Among 9 crystals that contain boron, a crystal with a minimum direct gap of 3.055 eV is sought, within a tolerance of 0.100 eV. Each candidate is calculated in turn, with PBE0@PBE in GPAW. The crystal structures were relaxed beforehand with LDA. The candidates and their known values of the mean atomic mass are listed below.

```
candidate    structure  mean atomic mass (u)
In5BN6            P31m                 55.75
AlBAs2             R3m                 46.91
BP            wurtzite                 20.89
GaB2AsN2            Cm                 32.38
BP         zinc blende                 20.89
Al2InBAs4           Pm                 59.91
LiBS2             P3m1                 20.47
B3SbAsP           P3m1                 43.35
BPO4            P3_121                 17.63
```

Previous results for crystals that contain boron point to an opposing tendency, namely that a higher mean atomic mass mostly accompanies a smaller minimum direct gap. This informs the choice. The search began with AlBAs2. Its minimum direct gap came out as 2.091 eV. Too low. Following the rule of thumb, B3SbAsP was chosen next for its lower mean atomic mass of 43.35 u, and it gave 2.962 eV. This identifies the crystal in question, and no further candidates were examined.